### Matching a target minimum direct gap within a set of crystals that contain silicon

The goal is a minimum direct gap of 2.2 eV, within 0.2 eV, among 13 crystals that contain silicon. The candidates are calculated one by one with r2SCAN+rVV10 in VASP. The geometries were taken from an earlier relaxation with PBEsol. Each candidate's mean atomic mass is known in advance, as shown in the following table.

```
candidate    structure  mean atomic mass (u)
SiGe       zinc blende                    50
Ru2SiGe           P2_1                    76
HfSi3O8           Immm                    33
SnSiO4        P2_12_12                    35
Os2Si3           P-4c2                    93
Si2GeSn            R3m                    62
SiGe                Cm                    50
HfIn2SiO7           Cm                    50
Zn4SiGeO8         P3m1                    35
Si3Ge3N8          Imm2                    30
Si3GeO8            P-4                    24
Si5Ge5Sn2           Pm                    62
Si3N4             P31c                    20
```

To pick candidates, we rely on what earlier results for crystals that contain silicon show: those with a higher mean atomic mass mostly have a smaller minimum direct gap. The first candidate is Si5Ge5Sn2, and its minimum direct gap comes out as 0.2 eV. Below target. The next choice is SnSiO4, with a lower mean atomic mass of 35 u. Its result is 3.3 eV. Because the result is too high, we choose SiGe (zinc blende) next, whose mean atomic mass of 50 u is higher. Its value is 2.2 eV. Since the result agrees with the target value, 2.2 eV, within the tolerance, this is the crystal we wanted.